## Finding the biaxial strain in its plane that gives ZrHfSe4 (single layer) a chosen ionisation energy

For ZrHfSe4 (single layer), we look for the biaxial strain in its plane that gives an ionisation energy of 5.587 eV (within 0.010 eV). Calculations with PBE in GPAW will tell us. The answer must come from the settings we can actually run. Those are 0, +1, +2 and +3 %, and only those.

We start at +1 %. The result is 5.686 eV. The value is above the target. With a single point we cannot yet see the direction. We try +3 %. The result is 5.851 eV. A linear estimate from the last two runs puts the target near −0.2 %. We take the closest setting we have, 0 %. The result is 5.592 eV. This is within the tolerance, and the search ends. In total we made three runs.